This section concerns the biaxial strain in the (001) plane needed for the volume per atom of HfTiB2 (Pmc2_1) to reach 11.126 Å³, within a tolerance of 0.040 Å³. I ran PBEsol calculations in Quantum ESPRESSO at successive settings. Calculations can be carried out only at the following settings: -4.5, -3, -1.5 and 0 %.

I began at 0 % and obtained 11.611 Å³. It is known that stretching a crystal usually gives it more volume. As my value so far was too high, I moved to −3 %, where the calculation gave 11.107 Å³. The value at −3 %, 11.107 Å³, satisfies the target. This required two runs altogether.